# Finding the pressure that gives LaAl2 (cubic Laves) a chosen mean nearest-neighbour distance

We want to know at which pressure the mean nearest-neighbour distance of LaAl2 (cubic Laves) comes to 2.9804 Å, allowing a deviation of 0.0040 Å. Calculations with r2SCAN in VASP give the answer. The runs can only be made at the following settings: 0, 1.5, 3, 4.5 and 6 GPa.

We start at 0 GPa. This gives 3.0385 Å.

To correct a value that is too high, we use the fact that pressure usually brings the atoms closer together. This leads to 1.5 GPa, and the run gives 3.0179 Å.

From the last two runs, a linear estimate gives about 4.2 GPa. The run at 4.5 GPa, the nearest setting available, yields 2.9811 Å.

Since this is close enough to 2.9804 Å, the search is complete.